Here the mean nearest-neighbour distance of LaPd2P2 (I4/mmm) should come out at 2.5377 Å, within 0.0005 Å. The unknown is the biaxial strain in the (001) plane. We search for it with PBEsol runs in VASP 6.6.1. Runs are only possible at 0, +1.2, +2.4 and +3.6 %.

A first calculation at 0 % gives 2.5233 Å. The result so far is too low. Physics gives a guide here: stretching a crystal usually moves its atoms apart. Following it, we choose +1.2 % and obtain 2.5302 Å. A linear estimate from the last two points puts the target near +2.5 %. We run at +2.4 %, the closest setting on offer, and get 2.5379 Å. That lies within the tolerance. The search is complete after three runs.